This search goes through 9 crystals that contain tin looking for a transverse speed of sound of 2.167 km/s, within 0.070 km/s. We run PBE in VASP 6.6.1 on one candidate at a time. The table below collects the volume per atom of each candidate, taken from earlier calculations.

```
candidate   structure  volume per atom (Å³)
Na2Sn2O3         R-3m                 18.81
WSnO4          P4/mmm                 10.83
GeSnS2             Cm                 23.31
Sr2ZrSnO6      P4/mmm                 14.23
Sn5C3           P-43m                 20.86
HfSiGeSnO8       Pmmm                 10.94
GeSnS2            R3m                 23.07
SiSnN2O            Cc                 15.28
BaCaSn2O6       Fm-3m                 14.03
```

We lean on earlier results for crystals that contain tin, in which a larger volume per atom mostly goes together with a lower transverse speed of sound.

1. First up is WSnO4, with a transverse speed of sound of 3.335 km/s.
2. Too high. Going to a larger volume per atom, we tried Na2Sn2O3 (18.81 Å³) and got 2.311 km/s.
3. A linear estimate from the last two results points to a volume per atom near 19.93 Å³. The nearest remaining candidate is Sn5C3 (20.86 Å³), which gives 2.374 km/s.
4. Contrary to the rule of thumb, Sn5C3 took us further from the target. Clearly the volume per atom doesn't decide everything, and the search goes on. To bring the value down to the target, we chose a crystal with a larger volume per atom, namely GeSnS2 (R3m) at 23.07 Å³. The result is 2.131 km/s.

That matches the target of 2.167 km/s, so this crystal is our answer and the search is done.